# Selecting from crystals of two elements by minimum direct gap

Among 13 crystals of two elements, a crystal with a minimum direct gap of 3.57 eV, within 0.20 eV, is sought. The candidates are calculated individually with PBEsol in CP2K. The crystal structures had been relaxed beforehand with r2SCAN. The table below gives the known mean atomic mass for every candidate.

```
candidate  structure  mean atomic mass (u)
La2O3           Pbcn                    65
Sr3P4           Fdd2                    55
CaF2        P6_3/mmc                    26
SiO2          P3_221                    20
RuS2            Pa-3                    55
ZnS           P6_3mc                    49
Si3Ge2          C2/m                    46
Sc2O3           Pbcn                    28
CoF2        P4_2/mnm                    32
SnO2            Pbcn                    50
CaF2            Pnnm                    26
SiO2           Fd-3m                    20
ZnO           P6_3mc                    41
```

The selection is guided by a trend seen in earlier results for crystals of two elements: those with a higher mean atomic mass tend to have a smaller minimum direct gap.

1. The first candidate is ZnS, with a minimum direct gap of 1.96 eV.
2. The last value being too low, ZnO follows, with a lower mean atomic mass of 41 u. It returns 0.55 eV.
3. For ZnO, the result departs from the target despite the trend, which indicates that factors other than mean atomic mass play a part. The search goes on. Being too low, the last result points to a lower mean atomic mass. CaF2 (P6_3/mmc), with 26 u, is calculated next and gives 5.96 eV.
4. From the last two results, a straight line indicates a mean atomic mass of roughly 33 u. CoF2, whose mean atomic mass of 32 u is nearest among those left, gives 0.48 eV.
5. Drawing a straight line through the last two points gives a mean atomic mass of approximately 29 u. Among the candidates not yet calculated, Sc2O3 (28 u) is nearest, and it gives 3.58 eV.

With this result inside the tolerance, the crystal is identified and the search stops.